At which thickness of a film with (001) faces does the band gap of MgZnO2 (I4_1/amd) come to 2.759 eV, within 0.010 eV? Calculations with HSEsol in VASP answer the question. The calculations start from structures already relaxed with r2SCAN. The data set contains runs at 4.3, 6.4, 8.5 and 10.6 Å only.

At 10.6 Å, the first calculation yields 2.951 eV.

A value that is too high at the outermost setting leaves only one direction open. The search therefore tries 8.5 Å next and obtains 2.903 eV.

We keep the direction and extend the step to 6.4 Å, which returns 2.819 eV.

The value moves toward the target without reaching it. We continue to 4.3 Å and obtain 2.755 eV.

With this result inside the tolerance, the search is complete.